We now ask which of 11 crystals that contain gallium has a minimum direct gap of 0.870 eV, within 0.090 eV. The minimum direct gap is calculated with r2SCAN in GPAW, one candidate at a time. The crystal structures were not relaxed with the same method. That step had already been done with PBEsol.

The following table shows the mean atomic mass for all candidates, taken as known.

```
candidate   structure  mean atomic mass (u)
AlGa2N3          P3m1                  34.7
AlGaO3            R3c                  28.9
Na2AlGaO4       P-3m1                  25.8
Y2GaBN4            Pm                  39.3
Al2GaSbN4          Pm                  37.7
Ca2GaAgTe4      I-42m                  96.0
ScGa2InN4        P3m1                  44.4
ScGaAsP          P3m1                  55.1
YScGaN3          Cmmm                  40.9
AlGa7Sb8         Pmm2                  93.1
Al2Ga3AsP4         Cm                  46.2
```

In earlier results for crystals that contain gallium, crystals whose mean atomic mass is higher mostly have a minimum direct gap that is smaller. This gives us a reasonable order in which to try the candidates.

For Y2GaBN4, the first crystal we calculate, the minimum direct gap is 2.275 eV.

The result is above the target. We therefore choose a candidate with a higher mean atomic mass, namely ScGaAsP at 55.1 u, and obtain 1.445 eV.

Since the value is too high, the next candidate should have a higher mean atomic mass. We take AlGa7Sb8, with 93.1 u, which gives 0.598 eV.

So the search ends without a match. Taking the results so far together with the rule that guided the search, the crystal we want should have a mean atomic mass between 55.1 u and 93.1 u, yet none of the candidates we have not tried falls in that range. The closest we came was AlGa7Sb8, at 0.598 eV.